Crystals of space group I4_1/amd screened for a given density

The density was to come to 6.3 g/cm³, within 0.3 g/cm³, for one of 11 crystals of space group I4_1/amd. The candidates were calculated singly with PET-OMat-S in UPET 0.3.1.

Each candidate's mean atomic mass, known beforehand, is given in the table below.

```
candidate  mean atomic mass (u)
TiSiS4                    34.03
Ge                        72.63
NaLuO2                    57.49
HfCdN2                    79.73
ZrO2                      41.07
NiPd                      82.56
ScZn2                     58.57
ScPO4                     23.32
Pb                       207.20
V2N                       38.63
NaBiS2                    74.02
```

The candidates were ordered using earlier results for crystals of space group I4_1/amd: in those, a higher mean atomic mass mostly meant a higher density.

First, HfCdN2 was calculated: 10.3 g/cm³.

Since the value exceeded the target, ScPO4, with its lower mean atomic mass of 23.32 u, was taken next, giving 3.6 g/cm³.

A straight line through the last two results put the target at a mean atomic mass of about 46.05 u. Of the candidates left, ZrO2 came nearest, at 41.07 u, and gave 4.7 g/cm³.

A linear estimate from the last two results pointed to a mean atomic mass of about 66.89 u. The nearest remaining candidate was Ge (72.63 u), which gave 6.2 g/cm³.

This was the crystal that was sought, and the search stopped after four runs.